Finding the biaxial strain in the (0001) plane that gives MgZnO2 (P3m1) a target mean nearest-neighbour distance

To find the biaxial strain in the (0001) plane that brings the mean nearest-neighbour distance of MgZnO2 (P3m1) to 2.018 Å (within 0.001 Å), I ran a series of PBE calculations in VASP 6.6.1. For this I'm restricted to runs at 0, +1, +2 and +3 %.

I started at 0 % and got 1.996 Å.

At this point the value is too low. Since stretching a crystal usually moves its atoms apart, I moved to +2 %, which gave 2.011 Å.

Fitting a straight line to the last two points puts the target near +2.9 %, so I ran the closest available setting, +3 %, and got 2.018 Å.

That falls inside the tolerance, and the search took three runs in total.